We want the thickness of a film with (11-20) faces at which the mean nearest-neighbour distance of Al2GaN3 (P3m1) comes to 1.8590 Å, give or take 0.0010 Å. Calculations with PET-OMat-S+D3(BJ) in UPET should tell us. We can run the calculations at 4.7, 6.2, 7.8 and 9.4 Å and at no other settings.

We start at 4.7 Å and get 1.8345 Å. Run one was already at the end of the range, and the value was too low. That leaves one direction to go, so the next run used 7.8 Å. Result: 1.8555 Å. We are heading the right way, just not far enough yet. At 9.4 Å the result is 1.8597 Å. Good enough: it is inside the tolerance band around 1.8590 Å, so no further runs are needed.